A target maximum zone-centre phonon frequency without LO shift among crystals that contain phosphorus

Let's search 10 crystals that contain phosphorus for one whose maximum zone-centre phonon frequency without LO shift comes to 442 cm⁻¹, within 6 cm⁻¹, calculating one candidate at a time with PBE+D3(BJ) in CP2K 2026.2. We can write down the bulk modulus for each candidate, since earlier calculations already give it:

```
candidate	structure	bulk modulus (GPa)
GaInSbP	R3m	57.03
Al2PN	Pmn2_1	117.34
AlGaInP3	Imm2	78.08
Ga4SbPN2	I-42m	94.21
Al4As3P	P-4m2	75.95
AlInSbP	P3m1	57.78
Al4AsP3	Amm2	83.83
Sn2P	I4_1/amd	62.58
Al4AsP3	P-43m	83.33
In4SbP3	P-43m	56.74
```

So for crystals that contain phosphorus, earlier results say the bulk modulus and the maximum zone-centre phonon frequency without LO shift mostly rise together. A higher bulk modulus tends to mean a higher maximum zone-centre phonon frequency without LO shift, and we pick on that basis. The search opens with AlGaInP3, with a maximum zone-centre phonon frequency without LO shift of 434 cm⁻¹. Below the target. Next is Al4AsP3 (P-43m), whose bulk modulus is higher at 83.33 GPa, giving 433 cm⁻¹. That didn't go as expected. With Al4AsP3 (P-43m) we landed further from the target, so clearly the bulk modulus isn't all that matters. We need to go up, so we try Al4AsP3 (Amm2), whose bulk modulus of 83.83 GPa is higher. The calculation gives 438 cm⁻¹. Here we have it: this crystal is the one we wanted.